# Screening crystals of space group P31m that contain nitrogen for a target density

The search looks among 13 crystals of space group P31m that contain nitrogen for one with a density of 4.043 g/cm³, to within 0.300 g/cm³. Candidates are calculated one after the other with PBE in VASP.

Below, each candidate is listed with its mean atomic mass, which is known beforehand.

```
candidate   mean atomic mass (u)
Zn3Si2GeN6                  34.1
TaVN2                       65.0
AlB5P5N                     20.8
Sc3GaIn2N6                  43.2
B6As5N                      37.8
B6P5N                       19.5
Ga6As3PN2                   58.5
Al5InN6                     27.8
B6Sb5N                      57.3
Ta3Nb2VN6                   72.0
AlIn5N6                     57.1
TaNbN2                      75.5
Al3Ga2InN6                  34.9
```

For crystals of space group P31m that contain nitrogen, earlier results suggest that the density is mostly higher where the mean atomic mass is higher. The choice of candidates follows this trend.

The search starts with AlB5P5N, whose density comes out as 2.920 g/cm³.

The value falls short of the target. Next is Zn3Si2GeN6, which has a higher mean atomic mass (34.1 u), and it gives 5.072 g/cm³.

By a linear estimate from the last two results, the target lies near a mean atomic mass of 27.7 u. The closest remaining candidate is Al5InN6 (27.8 u), which gives 4.052 g/cm³.

This crystal is the one that was looked for, so the search ends after three runs.